We look for a crystal among 11 crystals that contain oxygen with a density of 5.741 g/cm³. A deviation of up to 0.100 g/cm³ is accepted. Each candidate is calculated separately with UPET 0.3.1 at the PET-OMAD-S level.

Each candidate comes with a known mean atomic mass, shown here.

| candidate | mean atomic mass (u) |
|---|---|
| Hf3WO8 (Pmmm) | 71 |
| KNbO3 (R3m) | 36 |
| Re3MoO12 (Im-3m) | 53 |
| NbGaO4 (P2/c) | 38 |
| ZrSn3O8 (R-3) | 48 |
| ZrTiO4 (Cm) | 34 |
| Y2AsPO8 (I-4m2) | 34 |
| Lu2ScAlO6 (P4/mmm) | 52 |
| ScAlIn2O6 (P4/mmm) | 40 |
| LuHO2 (Pmn2_1) | 52 |
| La4SeSO4 (C2/m) | 73 |

Earlier results for crystals that contain oxygen show a trend. Those with a higher mean atomic mass mostly have a higher density. We use this to guide the choice.

Candidate 1 is Hf3WO8. It gives 11.287 g/cm³. The result is above the target. The next candidate should have a lower mean atomic mass. We take Y2AsPO8, whose mean atomic mass is 34 u, and get 4.533 g/cm³. A straight line through the last two points hits the target near a mean atomic mass of 41 u. The best remaining match is ScAlIn2O6, at 40 u. Its result is 5.794 g/cm³. This is the crystal the search was after. It took three runs to find it.